To settle which biaxial strain in the (10-10) plane yields a band gap of 4.002 eV for Li2TaNbO6 (R3), within 0.005 eV, a series of PBEsol calculations was run in VASP. Runs are available at 0, +0.75, +1.5 and +2.25 % and at no other settings.

Starting at +0.75 %, the calculation returns 4.081 eV.
Since the value is too high and the direction is not yet known, a second run is made at +1.5 %. It yields 4.043 eV.
Fitting a straight line to the last two points puts the target near +2.31 %. At +2.25 %, the nearest setting available, the result is 4.004 eV.
With 4.004 eV at +2.25 %, the target is met, and the search ends after three runs.